We search 11 crystals of space group P4/mmm for an effective hole mass of 0.841 mₑ, allowing a deviation of 0.050 mₑ. The calculations, one candidate at a time, use r2SCAN+rVV10 in VASP. All calculations start from structures that were relaxed with r2SCAN in a previous step. From earlier calculations we know the minimum direct gap of each candidate, and these values are collected in the table that follows.

```
candidate   minimum direct gap (eV)
Ti3SnPb2O9                    1.611
Zr3SnPb2O9                    2.500
HfTiPb2O6                     2.015
La2ScAlO6                     3.388
LaLuAl2O6                     4.193
CsSnI2Br                      0.434
BaHfAl2O6                     2.966
Sr2ScTaO6                     1.846
TiSnPb2O6                     2.179
Hf3SnPb2O9                    2.534
Ba3TiSn2O9                    2.311
```

Earlier results for crystals of space group P4/mmm show that those with a larger minimum direct gap mostly have a larger effective hole mass, and we use this to guide the choice of candidates. As a first candidate we take La2ScAlO6, which gives 0.766 mₑ. Too low. A crystal with a larger minimum direct gap should bring us closer, so we try LaLuAl2O6 with 4.193 eV, which gives 0.867 mₑ. With this result the search is over, because this crystal is the one being sought.